Screening crystals of space group Pm-3m that contain selenium for a target transverse speed of sound

Among 9 crystals of space group Pm-3m that contain selenium, which one has a transverse speed of sound of 2.4 km/s? The tolerance is 0.1 km/s. Candidates are calculated one after another with r2SCAN in VASP. Each candidate's mean atomic mass is already known. The table below shows these values.

| candidate | mean atomic mass (u) |
|---|---|
| CaSn3Se4 | 89.0 |
| Pt4Se3S | 131.2 |
| Ca4Se3S | 53.7 |
| K8Se3S | 48.5 |
| K3SeF | 43.1 |
| K8SeS3 | 40.7 |
| Pb4TeSe3 | 149.2 |
| Sn3PbSe4 | 109.9 |
| Pt4SeS3 | 119.4 |

Within crystals of space group Pm-3m that contain selenium, the mean atomic masses and transverse speeds of sound from earlier results mostly move in opposite directions. A higher mean atomic mass thus points to a lower transverse speed of sound. This guides which candidate is tried next.

1. Candidate one is Sn3PbSe4. Its calculated transverse speed of sound is 2.1 km/s.
2. The target is higher than this result. A candidate with a lower mean atomic mass is therefore chosen. Ca4Se3S, at 53.7 u, gives 3.1 km/s.
3. The target is estimated at a mean atomic mass of about 93.0 u by a straight line through the last two points, and CaSn3Se4, with 89.0 u, is the closest remaining choice. It gives 2.4 km/s.

This is the crystal that was looked for. No further candidates need to be checked.